We want the strain along [001] under uniaxial stress at which PdPtSiGe (Pm) has a mean nearest-neighbour distance of 2.4361 Å, to within 0.0009 Å. To find it we run r2SCAN in GPAW 26.7.0 at several settings. Only -3.6, -2.4, -1.2 and 0 % are available as settings for a run.

The first run, at -3.6 %, gives 2.4334 Å.
Our last value was too low, and since stretching a crystal usually moves its atoms apart, we know where to look next. The run at -1.2 % gives 2.4428 Å.
A straight line through the last two runs reaches the target at about -2.9 %. The nearest setting we can use is -2.4 %, and it gives 2.4381 Å.
We stop here with no setting that works. The results for -3.6 % and -2.4 % lie on either side of 2.4361 Å, and these two settings are next to each other, so there is nothing in between to try. Neither is within the tolerance. The closest is -2.4 %, giving 2.4381 Å, and a straight line between the two results crosses the target at about -2.9 %.

The table below collects every run mentioned so far, kept in the order it was carried out.

| strain (%) | mean nearest-neighbour distance (Å) |
|---|---|
| -3.6 | 2.4334 |
| -1.2 | 2.4428 |
| -2.4 | 2.4381 |